Using LDA (VWN) in FLEUR, we calculate the band gap of 11 crystals of three elements one at a time until one comes to 1.23 eV, within 0.10 eV. The crystal structures had been relaxed beforehand with a different method, PBEsol. As a guide, the following table lists the mean atomic mass of each candidate, which is known beforehand.

```
candidate,structure,mean atomic mass (u)
NiIr2Si6,I4/mmm,68.0
CuAgSn2,P-3m1,102.2
ZrSiSe,P4/nmm,66.1
Ca2TeSe,P4mm,71.7
TiGeO3,cubic perovskite,33.7
Cu3AuO2,R-3m,69.9
NaLiSe,P4/nmm,36.3
NaZnAs,P4/nmm,54.4
Si5SnN8,R-3m,26.5
SrCdF4,P4/mmm,46.0
Al6AsP5,P3m1,32.6
```

We choose with a rule drawn from earlier results for crystals of three elements: a higher mean atomic mass mostly means a smaller band gap.

1. The first candidate is CuAgSn2, with a band gap of 0.00 eV.
2. The result lies below the target. We therefore move to Ca2TeSe, with a lower mean atomic mass of 71.7 u, and obtain 1.33 eV.

The search is therefore over: this crystal meets the requirement.